At which pressure does the lattice parameter c of Ce2AlRuO6 (P4/mmm) reach 3.793 Å, to within 0.003 Å? Calculations with PET-OMat-S in UPET are used to find out. Calculations can be run only at the following settings: 0, 2.5, 5 and 10 GPa.

At 0 GPa, the starting point, the result is 3.847 Å. The value so far is too high. Since pressure usually shortens the lattice parameters, the next setting to try is 5 GPa, which gives 3.818 Å. The last two points, joined by a straight line, reach the target at about 9.3 GPa. The closest available setting, 10 GPa, gives 3.793 Å. This is within the tolerance of the target, and the search is complete.